## Setting the density of ZrTa4C5 (R-3m) by varying the biaxial strain in the (0001) plane

The task is to find the biaxial strain in the (0001) plane at which ZrTa4C5 (R-3m) has a density of 12.83 g/cm³, to within 0.05 g/cm³. Each run uses PBEsol in Quantum ESPRESSO 7.5. Runs can only be done at -3, -1.5, 0, +1.5 and +3 %. Nothing in between is available.

Starting at 0 %, the calculation returns 12.92 g/cm³. We know that stretching a crystal usually lowers its density. With the value so far too high, the next setting to try is +1.5 %. It gives 12.68 g/cm³. Between the neighbouring settings 0 % and +1.5 % the result passes 12.83 g/cm³, yet neither lands within the tolerance. 0 % is nearer, at 12.92 g/cm³. By straight-line interpolation, the target would be reached at about +0.6 %.